One at a time, 11 sheets that contain nitrogen are calculated with PBE+D3(BJ) in VASP 6.6.1 until one has a density of states near the Fermi level of 0.50 states/eV per atom, within 0.01 states/eV per atom. From earlier calculations, the candidates have the following values of mean nearest-neighbour distance.

```
candidate                         form  mean nearest-neighbour distance (Å)
VSbN2Cl2                      2 layers                               2.2416
HfPbPN                        2 layers                               2.4319
Bi3N4      parallel, N over a deeper N                               2.3135
ZrTiTe2N                      3 layers                               2.4762
NiBBiN                        2 layers                               1.8858
Y2BBr2N                   single layer                               2.1924
NbWI2N2                       2 layers                               2.3094
InPN2                     single layer                               1.8094
NbWN2Cl2                      2 layers                               2.1844
NbBrN                         2 layers                               2.2785
TaIN                      single layer                               2.3621
```

Among sheets that contain nitrogen, a larger mean nearest-neighbour distance has mostly gone with a higher density of states near the Fermi level in earlier results. The search uses this as a guide, within sheets that contain nitrogen.

VSbN2Cl2 is calculated first and gives 0.40 states/eV per atom.

Since the value is too low, NbWI2N2 is chosen for its larger mean nearest-neighbour distance of 2.3094 Å. Its result is 0.40 states/eV per atom.

Below the target, so the search moves to a larger mean nearest-neighbour distance. TaIN, with 2.3621 Å, gives 0.58 states/eV per atom.

A straight line through the two latest results meets the target at a mean nearest-neighbour distance of about 2.3387 Å. Bi3N4 (2.3135 Å) is the nearest still untried, and it gives 0.51 states/eV per atom.

That settles it: Bi3N4, with 0.51 states/eV per atom, meets the target.